The aim was to find, among 12 crystals that contain scandium, a crystal with a density of 5.941 g/cm³ within 0.200 g/cm³. Calculations used PBEsol in VASP, one candidate after another. For each candidate, the table gives the known mean atomic mass.

\begin{tabular}{lrr}
\hline
candidate & structure & mean atomic mass (u) \\
\hline
ScTaGe2O8 & I-4m2 & 41.6 \\
LaSc2FeO6 & I-42m & 38.1 \\
ScAl2InO6 & P-3m1 & 31.0 \\
ScInSiSnO7 & P1 & 38.1 \\
Sc3In2As3N8 & Pm & 43.8 \\
ScHfW2Mo2 & Imm2 & 130.5 \\
BaCaScNbO6 & R3 & 41.1 \\
ScAlIn2O6 & R-3 & 39.8 \\
YSc3Al3N7 & R3m & 28.8 \\
ScPb2AsO6 & Fm-3m & 63.0 \\
Lu2ScNbO7 & Cm & 54.5 \\
BaScSiH & P-6m2 & 52.8 \\
\hline
\end{tabular}

We guided the choice by a trend seen in earlier results for crystals that contain scandium. Those with a higher mean atomic mass mostly show a higher density.

The first candidate is ScInSiSnO7. Its density is 4.815 g/cm³. The result falls short of the target. BaScSiH, with its higher mean atomic mass of 52.8 u, gives 4.020 g/cm³. For BaScSiH, the value went the wrong way. The mean atomic mass alone does not decide the result. To raise the result, we chose ScPb2AsO6, whose mean atomic mass is higher (63.0 u). This gives 8.677 g/cm³. A straight line through the last two results points to a mean atomic mass near 57.0 u. The nearest candidate left is Lu2ScNbO7 (54.5 u), and it gives 5.996 g/cm³. Its value matches 5.941 g/cm³ within the tolerance, so this crystal is the one we looked for.